# Selection of a crystal with a target transverse speed of sound from crystals that contain aluminium

The question addressed here is which of 11 crystals that contain aluminium has a transverse speed of sound of 2.501 km/s, within 0.090 km/s. The transverse speed of sound is calculated with PET-OMat-S+D3(BJ) in UPET, one candidate at a time. Values of the mean nearest-neighbour distance, known from earlier calculations, are tabulated below for all candidates.

```
candidate    structure  mean nearest-neighbour distance (Å)
Al3In3As2P4         Cm                               2.4205
GaAlP2             R3m                               2.3579
ZnAlInSe4          I-4                               2.4503
Al4P3N            Amm2                               2.1398
Sc2AlIn3N6        P2/m                               2.2028
AlInSe3            R3c                               2.5604
Sc6AlInN8         C2/m                               2.1704
YAlGa2N4           I-4                               1.9700
AlGaIn2S6           R3                               2.4184
AlGaInAs3           Cm                               2.4857
ZnAlSbTe           R3m                               2.6311
```

Within crystals that contain aluminium, earlier results show a lower transverse speed of sound mostly accompanying a larger mean nearest-neighbour distance, which guides the selection.

The first crystal calculated is Al4P3N, with the result 4.398 km/s. Since the value is too high, a candidate with a larger mean nearest-neighbour distance follows, namely AlGaInAs3 with 2.4857 Å. The calculation gives 2.564 km/s. This identifies the crystal sought, after two runs.